Target: volume per atom of Si15Ge (Amm2) equal to 19.64 Å³, tolerance 0.03 Å³. Variable: biaxial strain in the (010) plane. Method: PBEsol. Program: GPAW. Runs are available only at the following settings: -2.4, -1.6, -0.8 and 0 %.

At 0 %, the calculated value is 20.29 Å³. As stretching a crystal usually gives it more volume, a value that is too high indicates on which side to continue. The next run uses -1.6 % and yields 19.83 Å³. A straight line through the two most recent results crosses the target at approximately -2.26 %. Calculated at -2.4 %: 19.63 Å³. This value lies within the tolerance around the target of 19.64 Å³, so the search stops here.